The task is to find which of 11 crystals of space group F-43m has a Fermi velocity of 10.156 ×10⁵ m/s, to within 0.400 ×10⁵ m/s. Calculations with PBE in VASP give the Fermi velocity of one candidate at a time.

Earlier calculations give the mean nearest-neighbour distance of each candidate, as the table below lists.

| candidate | mean nearest-neighbour distance (Å) |
|---|---|
| LiMgCdPd | 2.82 |
| Li2InPd | 2.77 |
| FeCoNiPb | 2.65 |
| MnCoNiSn | 2.62 |
| MnGaPtOs | 2.65 |
| Mg2ZnTl | 3.08 |
| InCu2Ag | 2.75 |
| MnCoNiGe | 2.51 |
| CoNi2Cu | 2.44 |
| Li2InAg | 2.86 |
| MnCoNiSi | 2.45 |

For crystals of space group F-43m, earlier results link a larger mean nearest-neighbour distance to a higher Fermi velocity in most cases, and the search relies on this link. The search starts with LiMgCdPd, whose Fermi velocity comes out at 9.265 ×10⁵ m/s. To raise the result, the next candidate is Li2InAg, whose mean nearest-neighbour distance of 2.86 Å is larger. It gives 10.141 ×10⁵ m/s. This matches the target of 10.156 ×10⁵ m/s, and the search stops after two runs.